Here the goal is a band gap of 2.034 eV, to within 0.040 eV, among 10 single layers that contain selenium. I did the calculations one by one with LAK in VASP.

Earlier calculations give the mean nearest-neighbour distance of each candidate, listed in the table below.

\begin{tabular}{lr}
\hline
candidate & mean nearest-neighbour distance (Å) \\
\hline
W3MoSe8 & 2.55 \\
SnSeS & 2.65 \\
AlSe & 2.46 \\
Hf2TiSe3S3 & 2.53 \\
Pt2SnTeSe3S2 & 2.51 \\
MoSeS & 2.47 \\
Bi2Se3 & 2.94 \\
GeBiSbTe3Se & 3.02 \\
Sc2TeSeS & 2.68 \\
GaInSeS & 2.52 \\
\hline
\end{tabular}

Among single layers that contain selenium, a larger mean nearest-neighbour distance has mostly gone with a smaller band gap in earlier results. I relied on that when picking candidates. For Sc2TeSeS, my first candidate, the band gap is 1.568 eV. To bring the value up, AlSe is chosen for its smaller mean nearest-neighbour distance (2.46 Å). Result: 2.043 eV. So this crystal is the answer, after two runs.